Screening crystals of space group P1 by density

The task: among 15 crystals of space group P1, find one with a density of 3.7 g/cm³, within 0.1 g/cm³. Each candidate is calculated in turn with PBE in GPAW 26.7.0. We already have the mean atomic mass for all candidates:

| candidate | mean atomic mass (u) |
|---|---|
| Nb4AsP3 | 67 |
| Si10GeSn8C | 66 |
| Zr2HfGeO8 | 47 |
| Al7Sb3AsP3 | 52 |
| W2MoSi5Ge | 75 |
| In2Cu2Te2SeS | 90 |
| Mg3In3SiGe | 65 |
| TaVTe5Se3 | 111 |
| ZrHfTi2O8 | 41 |
| AlGaIn2Se3S3 | 66 |
| Al7SbAs3P3 | 45 |
| SiGe | 50 |
| In4TeSeS4 | 79 |
| ZrTi2Si3O12 | 26 |
| Si9Ge3N16 | 25 |

A rule from earlier results applies to crystals of space group P1. Those with a higher mean atomic mass mostly have a higher density. So the mean atomic mass guides the choice.

First up: ZrHfTi2O8, with a density of 6.3 g/cm³.

Too high. We move to a lower mean atomic mass and pick Si9Ge3N16 (25 u). The result is 3.7 g/cm³.

Close enough. This is the crystal with a result near 3.7 g/cm³, and no more candidates are needed.